The question here is at which share of Pb replaced by Mg the density of PbSe (rock salt) reaches 6.459 g/cm³, within 0.200 g/cm³. We answer it with calculations using PBEsol in VASP. Calculations are available only at the following settings: 0, 25, 50, 75 and 100 %.

The search begins with a run at 100 %. The result is 4.243 g/cm³. With the first run at the edge of the range and its value too low, there is just one direction left. We continue with 75 % and obtain 5.414 g/cm³. A linear estimate from the last two runs puts the target near 53 %. We use the closest available setting, 50 %, and get 6.465 g/cm³. This is within the tolerance, so the search stops here.

All runs mentioned above appear in the table below, listed in the order in which they were made.

```
share replaced (%)  density (g/cm³)
100                           4.243
75                            5.414
50                            6.465
```